It is to be found which of 13 crystals of three elements reaches a longitudinal speed of sound of 4.892 km/s to within 0.200 km/s. For this, r2SCAN calculations in VASP are run on one candidate at a time.

Below, the candidates are listed together with their mean nearest-neighbour distance, known from earlier calculations.

| candidate | structure | mean nearest-neighbour distance (Å) |
|---|---|---|
| Pb2TeSe | P4/mmm | 3.18 |
| BaZrO3 | cubic perovskite | 2.28 |
| RbBrO3 | R3m | 1.95 |
| SrMg2Bi2 | P-3m1 | 3.05 |
| CdHgS2 | P-4m2 | 2.55 |
| Si3SnO8 | Pmmm | 1.80 |
| Al4Sb3P | Pmm2 | 2.53 |
| NbAlO4 | P2/c | 1.89 |
| YPdBi | half-Heusler | 2.90 |
| IrSbTe | P2_13 | 2.67 |
| CdSiO3 | R-3c | 1.90 |
| AlCuSe2 | I-42d | 2.41 |
| AlGa2N3 | P-3m1 | 2.07 |

For crystals of three elements, it is known from earlier results that a larger mean nearest-neighbour distance mostly goes with a lower longitudinal speed of sound. Candidates are chosen with this in mind.

1. A first calculation was made for YPdBi, giving 3.967 km/s.
2. To bring the result up, a candidate with a smaller mean nearest-neighbour distance is needed. The next calculation is for IrSbTe, with a mean nearest-neighbour distance of 2.67 Å, and gives 4.804 km/s.

Since this crystal meets the target, it is taken as the result of the search, which required two runs.